**A search of crystals of 5 elements for a specified minimum direct gap**

Using MS2 in GPAW 26.7.0, the minimum direct gap is calculated for one candidate after another, in order to find which of 15 crystals of 5 elements reaches 2.89 eV within 0.20 eV. All calculations use crystal structures that had previously been relaxed with r2SCAN.

For each candidate, the already known mean atomic mass is listed below.

| candidate | structure | mean atomic mass (u) |
|---|---|---|
| NaLiSc2Hf4O12 | Pm | 51.3 |
| NaLiHf4Bi2O12 | Pm | 67.7 |
| Cs2SnI4BrCl | I4mm | 111.9 |
| KPH2SeO3 | Cm | 24.9 |
| Cs2K3CuTeO2 | P-4m2 | 67.4 |
| NaHfNbPbO6 | F-43m | 59.8 |
| NaSrHfNbO6 | F-43m | 47.8 |
| KPH2SO3 | Cm | 19.0 |
| Cs2K3NaTeO2 | P-4m2 | 62.9 |
| ZnCu2GeSe2S2 | Fmm2 | 60.9 |
| SrCaZrSnO6 | F-43m | 43.4 |
| K2SnBiAsS6 | P3 | 61.2 |
| Cs2K3AgTeO2 | P-4m2 | 72.3 |
| SrCaZrHfO6 | F-43m | 49.3 |
| KPTeH2O3 | Cm | 31.0 |

The choice is guided by earlier results for crystals of 5 elements: where the mean atomic mass is higher, the minimum direct gap mostly takes a smaller value.

The search begins with K2SnBiAsS6. Its minimum direct gap is calculated to be 1.86 eV.

The result lies below the target. The next choice is therefore NaSrHfNbO6, whose mean atomic mass of 47.8 u is lower. Its result is 2.82 eV.

As this agrees with the target value of 2.89 eV within the tolerance, this crystal is the one sought.